Searching crystals that contain indium for a chosen minimum direct gap

Here is our question. Which of 13 crystals that contain indium has a minimum direct gap of 0.356 eV, within 0.050 eV? We calculate the minimum direct gap for one candidate at a time, using HSE12s in VASP 6.6.1. The crystal structures were relaxed before these calculations. This was done with another method, r2SCAN. The mean atomic mass does not need to be calculated. The table below gives it for every candidate.

```
candidate       structure  mean atomic mass (u)
InSb          zinc blende                 118.3
InCuSe2             P-4m2                  84.1
InSb             wurtzite                 118.3
GaInAsN            Pmc2_1                  68.4
AlGaIn2N4            P3m1                  47.8
CuInS2              P-4m2                  60.6
La2AlInO6             R-3                  51.6
InN              wurtzite                  64.4
InCuTe2             P-4m2                 108.4
In4Cu2AsPSe4         C222                  84.0
In3AsP2              Imm2                  80.2
ZnIn4P4S              R3m                  68.1
Ga2In2AsP3            R3m                  67.1
```

We can use earlier results for crystals that contain indium. In these, a higher mean atomic mass usually comes with a smaller minimum direct gap. So the mean atomic mass helps us choose.

1. We start with Ga2In2AsP3. The calculation gives 1.374 eV.
2. This result is too high. So we pick a crystal with a higher mean atomic mass. We choose In4Cu2AsPSe4, whose mean atomic mass is 84.0 u. It gives 0.826 eV.
3. The result is above what we want. We turn to InCuSe2, which has a higher mean atomic mass of 84.1 u. Its calculation gives 0.898 eV.
4. This step did not help. The result for InCuSe2 went the wrong way. The mean atomic mass is only a rough guide. So we keep searching. Result above target. Next candidate InCuTe2, whose mean atomic mass of 108.4 u is higher. It gives 0.921 eV.
5. Here the rule of thumb fails. InCuTe2 moved us away from the target. The mean atomic mass does not explain everything. We continue. Since the result is too high, the next candidate has a higher mean atomic mass. InSb (zinc blende), with 118.3 u, gives 0.351 eV.

InSb (zinc blende) is the answer. It gives 0.351 eV, which meets the target of 0.356 eV. This took five runs.